This search looks for the thickness of a film with (100) faces at which the mean nearest-neighbour distance of SiO2 (rutile) hits 1.709 Å to within 0.002 Å, using PBEsol as implemented in SIESTA. Runs are possible only at 4.2, 6.4, 8.5 and 10.6 Å.

At 8.5 Å the result is 1.743 Å. Above target. To learn which way the value moves, we run at 6.4 Å as well and obtain 1.737 Å. Going further in the same direction, we run at 4.2 Å and obtain 1.708 Å. The result lies within the tolerance, and we stop the search at this point.

The runs described above are listed below in the order in which they were made.

| thickness (Å) | mean nearest-neighbour distance (Å) |
|---|---|
| 8.5 | 1.743 |
| 6.4 | 1.737 |
| 4.2 | 1.708 |